Determination of the biaxial strain in the (001) plane yielding a specified density for PbZrO3 (P4mm)

Calculations with PET-MAD-S 1.6 in UPET 0.3.1 were used to find the biaxial strain in the (001) plane at which PbZrO3 (P4mm) attains a density of 7.93 g/cm³, within 0.01 g/cm³. Runs are restricted to the settings -2.25, -1.5, -0.75 and 0 %.

The first run, at 0 %, gave 7.88 g/cm³. The result up to this point was too low. This, together with the fact that stretching a crystal usually lowers its density, led to -1.5 % being calculated next, and 7.98 g/cm³ was obtained. According to a straight line through the two latest results, the target lies at about -0.75 %. At -0.75 %, the nearest possible setting, 7.93 g/cm³ was obtained. The value agrees with the target of 7.93 g/cm³ within the tolerance, and the search was therefore stopped after three runs.